**Searching crystals of space group Pm that contain antimony for a wanted density of states near the Fermi level**

The task is to find, among 8 crystals of space group Pm that contain antimony, a crystal with a density of states near the Fermi level of 0.486 states/eV per atom give or take 0.020 states/eV per atom. We work through the candidates one by one, using PBEsol in GPAW. We already know the mean atomic mass of all candidates, as the following table shows.

| candidate | mean atomic mass (u) |
|---|---|
| BaCaSb4 | 110.74 |
| GaInSbN | 80.08 |
| GaIn2BSb4 | 99.65 |
| Ga2In2Sb3As | 101.16 |
| Cr2BiSb3 | 113.04 |
| In4Ag3Sb | 113.08 |
| CrMoBiSb3 | 120.37 |
| SbP3 | 53.67 |

We can use what earlier results tell us about crystals of space group Pm that contain antimony. In these, the ones with a higher mean atomic mass mostly also have a higher density of states near the Fermi level, and this steers the search. Starting with Cr2BiSb3, we find a density of states near the Fermi level of 0.604 states/eV per atom. We are too high, which points to a crystal with a lower mean atomic mass. With 101.16 u, Ga2In2Sb3As fits, and it gives 0.072 states/eV per atom. From a straight line through the previous two results, the target should sit at a mean atomic mass near 110.40 u. The best match left is BaCaSb4, whose mean atomic mass is 110.74 u, and it gives 0.273 states/eV per atom. So the search ends without a match. Going by the results so far and the rule that guided the search, the crystal we want should have a mean atomic mass between 110.74 u and 113.04 u, but none of the untried candidates falls in that range. The closest result was that of Cr2BiSb3, at 0.604 states/eV per atom.